Tuning the mean nearest-neighbour distance of GaInAu2O4 (C2/m) by changing the strain along [001] under uniaxial stress

The task was to find the strain along [001] under uniaxial stress that brought the mean nearest-neighbour distance of GaInAu2O4 (C2/m) to 2.029 Å, within 0.001 Å. Each run was an r2SCAN calculation done in the unnamed code. We could only run calculations at -3, -2, -1 and 0 %, so we limited the search to these settings.

We began with a run at 0 %, which gave 2.039 Å. At this point the value was too high. We knew that stretching a crystal usually moves its atoms apart, so we chose -1 % as the next setting, on the side that this pointed to. It gave 2.036 Å. A linear estimate from the last two runs put the target near -3.3 %. We used -3 %, the closest setting we could take, and obtained 2.030 Å. That was close enough, and the search ended here.

To review the procedure, the table below shows every run in the order in which it was performed.

| strain (%) | mean nearest-neighbour distance (Å) |
|---|---|
| 0 | 2.039 |
| -1 | 2.036 |
| -3 | 2.030 |